At which biaxial strain in the (0001) plane does the mean nearest-neighbour distance of HfTi2W3N6 (P3m1) come to 2.164 Å, within 0.002 Å? This question is addressed by PET-OMAD-S calculations performed with UPET. The search is restricted to the discrete settings -2, -1, 0, +1 and +2 %.

An initial run at -2 % yields 2.144 Å. The result to date is too low. It is established that stretching a crystal usually moves its atoms apart, so the search continues with 0 %, for which a value of 2.159 Å is obtained. A straight line through the last two runs reaches the target at approximately +0.7 %. The nearest available setting, +1 %, gives 2.167 Å. The target of 2.164 Å lies between the results for the adjacent settings 0 % and +1 %, yet neither falls within the tolerance. The closer of the two is +1 %, at 2.167 Å, and linear interpolation places the target at approximately +0.6 %.